## Worked exercise: screening crystals that contain magnesium for a given minimum direct gap

We searched among 14 crystals that contain magnesium for one with a minimum direct gap of 1.90 eV, within 0.10 eV, calculating the minimum direct gap of one candidate at a time with BLYP in SIESTA. Before these calculations, the crystal structures had been relaxed with PBEsol.

For every candidate, the mean atomic mass had been known beforehand. The table below gave it.

| candidate | structure | mean atomic mass (u) |
|---|---|---|
| MgZn3O4 | P3m1 | 35.6 |
| MgSc4ZnO8 | F-43m | 28.4 |
| Mg5CdO6 | Cmmm | 27.5 |
| MgZnIn4O8 | F-43m | 48.4 |
| MgPb6Se7 | R-3m | 130.0 |
| MgCdSeS | P3m1 | 61.9 |
| Mg2SnO4 | P-3m1 | 33.0 |
| Mg3SeS2 | P3m1 | 36.0 |
| MgGeO3 | R-3 | 29.0 |
| MgScGaO4 | R3m | 29.0 |
| MgZnAl4O8 | F-43m | 23.3 |
| BaMgZrHfO6 | Pmmm | 52.7 |
| Mg2GeO4 | P-3m1 | 26.5 |
| Mg2TiO4 | P-3m1 | 22.9 |

Earlier data on crystals that contain magnesium showed a higher mean atomic mass mostly paired with a smaller minimum direct gap. The next candidate was chosen with this in mind.

For the first candidate, MgScGaO4, the calculation gave 3.41 eV. The last value exceeded the target, so MgCdSeS, with its higher mean atomic mass of 61.9 u, was calculated next, giving 1.92 eV. This crystal met the target within the tolerance, and the search ended after two runs.